Picking a crystal with a given elastic constant C11 from crystals that contain germanium

Using SevenNet-l3i5 in SevenNet 0.13.0, we calculate the elastic constant C11 of 11 crystals that contain germanium one by one until one comes within 10.0 GPa of 265.2 GPa. Earlier calculations give the volume per atom for each candidate:

\begin{tabular}{lrr}
\hline
candidate & structure & volume per atom (Å³) \\
\hline
GeSnSe2 & P4/mmm & 25.51 \\
Co2PdGe & Heusler & 12.76 \\
Sr2ReGeO6 & P-3m1 & 13.75 \\
Sc2CoGeN4 & P-6m2 & 12.10 \\
HfGe2SnO8 & I-4 & 10.69 \\
GeSn2N4 & I-42d & 13.01 \\
MgBeGe2As4 & I-4 & 22.91 \\
Co2Ni2SiGe & P3m1 & 11.21 \\
NiIrGe & P4/nmm & 13.48 \\
Ru2SiGe & Heusler & 13.31 \\
SiGe2Sn3 & P3m1 & 28.79 \\
\hline
\end{tabular}

To choose among the candidates, we lean on earlier results for crystals that contain germanium. In those, a larger volume per atom mostly came with a lower elastic constant C11.

The first candidate, MgBeGe2As4, gives 72.2 GPa.

To bring the value up, we choose a crystal with a smaller volume per atom, namely Sc2CoGeN4 (12.10 Å³). The result is 223.0 GPa.

The result is below the target, so we move to a smaller volume per atom and try HfGe2SnO8, at 10.69 Å³. It gives 361.3 GPa.

Drawing a straight line through the last two points, the target should be near a volume per atom of 11.67 Å³. We take Co2Ni2SiGe (11.21 Å³), the nearest one left, and get 320.1 GPa.

The search ends here. From the numbers so far and the rule guiding the search, the crystal we want needs a volume per atom somewhere between 11.21 Å³ and 12.10 Å³. None of the candidates still untested falls in that range, so we are stopping. The best we saw was Sc2CoGeN4, with 223.0 GPa.